The share of Cl replaced by I at which the maximum atomic spin moment of CoCl2 (single layer) comes to 2.53 μB, within 0.01 μB, is sought. Calculations were performed with PBE in SIESTA. No settings other than 0, 25, 75 and 100 % were considered in the calculations.

The value obtained in the first run, at 75 %, is 2.43 μB. The value is too low. Since one run does not show which way to go, a second run is made at 0 %. It gives 2.53 μB. The deviation from the target is within the tolerance. The search was therefore closed.